Target density of AlTlSe2 (I4/mcm): search over biaxial strain in the (100) plane

The biaxial strain in the (100) plane at which the density of AlTlSe2 (I4/mcm) comes to 6.098 g/cm³, within 0.009 g/cm³, is sought. Calculations were performed with PET-MAD-S 1.6 in UPET 0.3.1. No settings other than 0, +0.75, +1.5 and +2.25 % were considered in the calculations.

The value obtained in the first run, at +2.25 %, is 5.915 g/cm³. The next run used +0.75 %, which gave 6.034 g/cm³. This setting was chosen on the side indicated by physics, since stretching a crystal usually lowers its density and the preceding value was too low. By a linear estimate from the last two runs, the target lies at about −0.06 %. The run is made at the nearest available setting, 0 %, and gives 6.095 g/cm³. This value lies within the tolerance, so the search was concluded after three runs.